Crystals that contain zinc: selection by effective electron mass

Which of 9 crystals that contain zinc has an effective electron mass of 0.117 mₑ, within 0.020 mₑ? To answer this, the effective electron mass is computed with LDA, using VASP 6.6.1, for one candidate at a time.

From earlier calculations, the band gap is known for every candidate. The values are shown below.

| candidate | structure | band gap (eV) |
|---|---|---|
| MgZnCdTe3 | Imm2 | 1.274 |
| Zn3CdTe2Se2 | Pm | 0.563 |
| CaZnO2 | P-4m2 | 1.772 |
| Zn2Al3GaO8 | Cm | 2.469 |
| ZnAlBiS4 | I-4 | 1.059 |
| Cs2Zn2B2AsP3O16 | P1 | 4.417 |
| Zn3Te2Se | P3m1 | 0.557 |
| Mg3Zn2O5 | C2/m | 2.770 |
| Zn2Cd2SeS3 | Pmm2 | 1.041 |

Earlier results for crystals that contain zinc indicate that the band gap and the effective electron mass mostly rise together. Candidates with a larger band gap are therefore expected to have a larger effective electron mass.

1. Starting with Zn3CdTe2Se2, the search obtains an effective electron mass of 0.071 mₑ.
2. This is too low, so the next candidate should have a larger band gap: Zn2Cd2SeS3, with 1.041 eV. It gives 0.116 mₑ.

This crystal meets the target of 0.117 mₑ within the tolerance, and the search ends after two runs.